Search over biaxial strain in the (11-20) plane for a set lattice thermal conductivity at 300 K in AlN (wurtzite)

This brief seeks the biaxial strain in the (11-20) plane that brings the lattice thermal conductivity at 300 K of AlN (wurtzite) to 313.96 W/(m K) within 2.00 W/(m K), using PBEsol in VASP. The available settings are limited to -2.25, -1.5, -0.75 and 0 %.

Starting at -2.25 % gives 345.20 W/(m K). An extreme setting was tried first and gave too high a value. The remaining options all lie on one side, so -1.5 % comes next: 338.62 W/(m K). Moving on in the same direction to 0 % gives 315.14 W/(m K). This is within the tolerance, so the search ends.